Finding the volume per atom for a target pressure in AlN (zinc blende)

The question is at which volume per atom the pressure of AlN (zinc blende) reaches 1.7 GPa, within 0.8 GPa. Calculations with B3LYP5 in VASP 6.6.1 answer it. Runs can be carried out at 9.792, 10.001, 10.417 and 10.626 Å³ and at no other settings.

The search starts at 10.417 Å³. The result is 3.3 GPa. The last value was too high. It is known that a smaller volume means a higher pressure. We therefore try 10.626 Å³. With this setting the result is −0.8 GPa. No available setting meets the target. The results for 10.417 Å³ and 10.626 Å³ lie on either side of 1.7 GPa. Both miss the tolerance. The closest is 10.417 Å³, which gives 3.3 GPa. Straight-line interpolation puts the target at about 10.50 Å³.